This search looks for the biaxial strain in its plane at which the film height of GeSnPbTe4 (single layer) equals 10.963 Å, to within 0.020 Å. All runs are done with PBEsol in VASP 6.6.1. The available settings are -0.8, 0, +0.8 and +1.6 %, and no others can be run.

The first run, at +1.6 %, gives 10.851 Å. An end setting was tried first, and the value it gave lies below the target. The remaining candidates are therefore all on one side. +0.8 % is next and yields 10.961 Å. That meets the target within the tolerance, so the search finishes with two runs.